A volume per atom of 11.239 Å³, within 0.010 Å³, is targeted for Sc3InN4 (Pm-3m) by varying the biaxial strain in the (001) plane. All runs were made in the chgnet package with CHGNet 0.3.0+D3(BJ). The available settings are limited to -2.4, -1.6, -0.8 and 0 %.

A first calculation was made at 0 %, giving 11.415 Å³. The value so far is too high. Since stretching a crystal usually gives it more volume, the next run uses −0.8 %, which gives 11.325 Å³.

A linear estimate from the last two runs puts the target at about −1.56 %. The closest setting available, −1.6 %, was used and gives 11.235 Å³. With this, the tolerance is satisfied and the search was stopped.